This brief searches 15 crystals that contain vanadium for one whose minimum direct gap is 1.60 eV, to within 0.08 eV. Each candidate is calculated in turn with PBEsol, using the unnamed code.

For each candidate, the formation energy is already available from earlier calculations.

```
candidate  structure  formation energy (eV/atom)
VBiSe4        P2_1/m                      −0.321
Ta3VO10           Pm                      −2.723
K2TaVO6        Fm-3m                      −2.453
Mg2V2O7         C2/m                      −2.592
LuScV2O8       I-4m2                      −2.990
Li2NbVO6        P4/m                      −2.351
TaVMoO8           Cm                      −2.354
TaVO5           I4mm                      −2.421
ScVO4       I4_1/amd                      −2.953
LuVO4         I4_1/a                      −3.020
TaVO5            P-1                      −2.569
VGaC2             Cm                       0.413
YV2GaO8          I-4                      −2.493
V2MoO8          Cmm2                      −2.168
LuVO4       I4_1/amd                      −3.042
```

Earlier results indicate that, for crystals that contain vanadium, the minimum direct gap is mostly smaller where the formation energy is higher. The choice of candidates follows this pattern. The first candidate is Mg2V2O7, and its minimum direct gap comes out as 2.69 eV. This is too high, so a crystal with a higher formation energy is tried next: V2MoO8, whose formation energy is −2.168 eV/atom. It gives 1.29 eV. A linear estimate based on the last two results points to a formation energy of about −2.262 eV/atom, and Li2NbVO6, the nearest remaining candidate at −2.351 eV/atom, yields 1.00 eV. Against expectation, Li2NbVO6 gives a value further from the target, so the formation energy is only part of the picture. The search continues. Since the value is too low, we turn to TaVO5 (P-1), with a lower formation energy of −2.569 eV/atom. The result is 1.85 eV. Next comes YV2GaO8, whose formation energy of −2.493 eV/atom is closest to the linear estimate of −2.505 eV/atom. Its result is 1.88 eV. The result for YV2GaO8 moved away from the target, against the rule of thumb, so the formation energy does not account for everything. The search goes on. To bring the value down, the search moves to a higher formation energy. With −2.354 eV/atom, TaVMoO8 is chosen, and it gives 1.53 eV. At 1.53 eV, TaVMoO8 is close enough to 1.60 eV, so the search ends here after six runs.